Among 12 crystals that contain indium, we search for one with a band gap of 1.09 eV within 0.08 eV, calculating each candidate separately with PBE in FLEUR. Structural relaxation was not part of these runs: it had been done before with PBEsol.

We start from the mean atomic mass, which is known for all candidates:

```
candidate      structure  mean atomic mass (u)
InCuSn2             Pmma                   104
InCdPtPb           F-43m                   157
InAg9AuBi             Pm                   124
Zr3HfAlInN2         P3m1                    78
Sc6Al4GaInN12        P-1                    30
AlInCu2O4          P-3m1                    42
ScAlInN3            C2/m                    38
AlGaInSb3             Cm                    96
ScInO3               R3c                    42
ScInN2              P2/m                    47
ScInN2              P3m1                    47
InS            NiAs type                    73
```

Since earlier results for crystals that contain indium show that a higher mean atomic mass mostly comes with a smaller band gap, the mean atomic mass serves as a guide.

1. To start, we take AlGaInSb3, which gives 0.32 eV.
2. As the value falls short of the target, the next candidate should have a lower mean atomic mass. This is InS, at 73 u, which gives 0.00 eV.
3. The value for InS went the wrong way, which shows that mean atomic mass alone does not decide the outcome. We go on. To bring the value up, the next candidate has a lower mean atomic mass: Sc6Al4GaInN12 (30 u). It returns 1.14 eV.

That result matches the target of 1.09 eV, and the search stops after three runs.